I wanted to find the strain along [010] under uniaxial stress at which GeSnO4 (Cmmm) has a maximum zone-centre phonon frequency without LO shift of 897.44 cm⁻¹, give or take 2.00 cm⁻¹, and used rigid-ion Morse in LAMMPS 22 Jul 2025 to get there. The only settings I can do runs at are -3, -1.5, 0, +1.5 and +3 %.

My first run was at +1.5 %, which gives 901.59 cm⁻¹. That is too high, and one run doesn't tell me which way to go, so I made a second run at 0 %. It gives 917.31 cm⁻¹. Wrong direction. Going to +3 %, on the other side, gives 889.74 cm⁻¹. So the search ends without a match. The neighbours +1.5 % and +3 % straddle 897.44 cm⁻¹, and neither is close enough. I would report +1.5 %, which gave 901.59 cm⁻¹, and note that a linear estimate places the target near +2.0 %.